### Finding the share of Si replaced by Al that gives CoSi (P2_13) a chosen volume per atom

For CoSi (P2_13) we are looking for the share of Si replaced by Al that gives a volume per atom of 10.534 Å³, with a tolerance of 0.060 Å³. The calculations use PBEsol in the unnamed code. The settings we can run are 0, 37.5, 50, 75 and 100 %, and those are the only ones available to us.

The first run is at 75 %, and it gives 11.409 Å³. The value is above the target, and one point doesn't show us the direction. A second run at 37.5 % gives 10.989 Å³. That step went the right way but not far enough, so we go on to 0 %. It gives 10.544 Å³. That falls within the tolerance, so we are done.